Dependence of the mean nearest-neighbour distance of MgCd2Ag4Sn (R-3m) on the strain along [0001] under uniaxial stress

The question here is which strain along [0001] under uniaxial stress gives MgCd2Ag4Sn (R-3m) a mean nearest-neighbour distance of 2.8972 Å, within 0.0020 Å. It is answered by a series of PBE calculations in CP2K. Calculations are available only at the settings -1.5, -1, -0.5 and 0 %.

A first calculation at 0 % gives a value of 2.9016 Å. It is established that stretching a crystal usually moves its atoms apart. Since the value so far is too high, the search moved to −0.5 %, where the calculation gave 2.8931 Å. Between the neighbouring settings −0.5 % and 0 %, the result passes the target of 2.8972 Å, but neither setting gives a value within the tolerance. The closest result, 2.8931 Å, belongs to −0.5 %. A linear estimate between the two puts the target at about −0.26 %.